The pressure is sought at which the refractive index at 589 nm of PbS (Cmcm) reaches 4.59, within 0.03. This is answered by calculations with r2SCAN+rVV10 (shifted to the HSE06 gap) in VASP. Available settings: 0, 2, 4, 6 and 8 GPa. No other settings can be run.

The search is started at 0 GPa. The result is 4.33. Too low a value was returned by the first run. That run had been made at an extreme setting. For this reason the remaining candidates all lie on one side, and 4 GPa is taken next. The result is 4.61. The tolerance is met, so no further runs are needed. For exactly 4.59, about 3.71 GPa would be needed. This is found by interpolation between the runs.